At which pressure does the density of Cu2O (Pn-3m) reach 6.386 g/cm³, within 0.010 g/cm³? This is answered with rigid-ion Morse calculations in LAMMPS 22 Jul 2025. The available settings are limited to 0, 2, 4 and 6 GPa.

Run 1 at 2 GPa yields 6.207 g/cm³. The last result was too low. Given that pressure raises the density, 4 GPa is chosen next. It yields 6.302 g/cm³. A straight line through the last two runs reaches the target at about 5.8 GPa. The nearest available setting, 6 GPa, gives 6.390 g/cm³. This meets the target of 6.386 g/cm³ within tolerance, so no further runs are needed.